# Determination of the pressure at which CO2 (Pa-3) attains a specified lattice parameter a

Calculations with HSE06+D3, carried out in VASP, were used to determine the pressure at which the lattice parameter a of CO2 (Pa-3) equals 5.67 Å within 0.02 Å. Results exist for the settings 0, 1, 2 and 4 GPa only. Intermediate settings were not computed.

Starting at 4 GPa, the value obtained is 5.23 Å. As pressure usually shortens the lattice parameters, and the value obtained so far was too low, the search continued with 1 GPa. The result was 5.50 Å. From the last two points, a linear estimate puts the target at roughly -0.9 GPa. The nearest setting is 0 GPa, where the result is 5.66 Å. With this result the target of 5.67 Å is met within the tolerance, and the search ends.